Calculations with VASP, using PBE, are performed candidate by candidate in order to find which of 11 crystals of the CsCl type that contain boron has a lattice parameter a of 3.0519 Å, within 0.0500 Å.

For each candidate, the mean atomic mass is available beforehand, as shown below.

```
candidate  mean atomic mass (u)
NaB                          17
BN                           12
BP                           21
BAs                          43
BC                           11
HfB                          95
SrB                          49
ZrB                          51
LaB                          75
CsB                          72
BTe                          69
```

Which candidate to try is decided with reference to crystals of the CsCl type that contain boron, for which earlier work shows that a higher mean atomic mass is mostly accompanied by a larger lattice parameter a.

For BN, the first crystal calculated, the lattice parameter a is 2.3204 Å.

Being too low, the result points towards a higher mean atomic mass. The choice falls on ZrB (51 u), which gives 3.0285 Å.

The result agrees with the target of 3.0519 Å to within the tolerance, so this crystal is the one required.